Target: minimum direct gap of KF (rock salt) at 6.58 eV ± 0.07 eV. Variable: pressure. Method PBE, program ABINIT. Runs are available only at 0, 4, 8 and 12 GPa.

Initial setting 0 GPa, result 5.99 eV. Result of the first run is below the target. That run already sat at the limit of the range, so the search can only move one way. 4 GPa gives 6.56 eV. This is within the tolerance around the target of 6.58 eV, so the search ends here after two runs.